Question: at which biaxial strain in the (001) plane does the volume per atom of ZrTiO4 (Pmn2_1) reach 19.323 Å³, within 0.020 Å³? Answered by calculations with PBE in CP2K. Only the following settings are open for runs: -2, -1, 0, +1 and +2 %.

Starting at -2 %, the result is 18.943 Å³. With the value too low, 0 % is taken next, since stretching a crystal usually gives it more volume. Obtained: 19.254 Å³.

The step was in the right direction but fell short. At +1 % the result is 19.330 Å³. That meets the target 19.323 Å³ within tolerance. Search stopped after three runs. For exactly 19.323 Å³, interpolation gives about +0.91 %.

For reference, the full sequence of runs is tabulated below.

```
strain (%)  volume per atom (Å³)
-2                        18.943
0                         19.254
1                         19.330
```